Among 15 crystals of space group P3m1, we look for one with a Debye temperature of 401 K, within 20 K. The Debye temperature is calculated with PBEsol in the unnamed code for one candidate after another. For each candidate, the table lists the volume per atom from earlier calculations.

| candidate | volume per atom (Å³) |
|---|---|
| Zn3CdTe2Se2 | 26.52 |
| GaAl3As4 | 22.79 |
| GeSn2Se2S | 23.93 |
| ZrZnN2 | 12.06 |
| Nb2Mo2CN3 | 10.31 |
| TiMoGe | 16.13 |
| TiV2MoN4 | 9.01 |
| Zn4TeSe3 | 23.72 |
| TaSiN2 | 10.86 |
| MgCdHgSe3 | 27.68 |
| Al5GaAs3P3 | 21.57 |
| Zr2HfCN2 | 11.98 |
| AlIn3N4 | 14.20 |
| ZrTi3Re8 | 16.21 |
| Al3CoRh | 14.28 |

Among crystals of space group P3m1, a larger volume per atom has mostly gone together with a lower Debye temperature in earlier results, and this guides our choice. The search opens with MgCdHgSe3. Its Debye temperature is 178 K. We fall short of the target, so the next candidate is Al5GaAs3P3, with a smaller volume per atom of 21.57 Å³. Its result is 428 K. A linear estimate from the last two results points to a volume per atom of about 22.23 Å³. Of those left, GaAl3As4 is nearest at 22.79 Å³. It gives 361 K. After three runs, the search ends without a match. Taken together, the results so far and the rule that guided the search place the wanted crystal at a volume per atom between 21.57 Å³ and 22.79 Å³, yet none of the untried candidates falls in that range. The closest result was that of Al5GaAs3P3, at 428 K.